Sought: the biaxial strain in the (11-20) plane that gives Ag2Au3Pd4Sn3 (P-3m1) a density of 12.817 g/cm³, within 0.030 g/cm³. All runs were made with PBEsol in VASP. No settings other than -2.4, -1.2, 0, +1.2 and +2.4 % were considered in the calculations.

First, a run at +2.4 % is performed, giving 12.577 g/cm³. The next run used 0 %, which gave 12.820 g/cm³. This setting was chosen on the side indicated by physics, since stretching a crystal usually lowers its density and the preceding value was too low. The target 12.817 g/cm³ is thereby reached within the tolerance, and no further runs were made. By interpolation between the runs, a value of exactly 12.817 g/cm³ corresponds to about +0.03 %.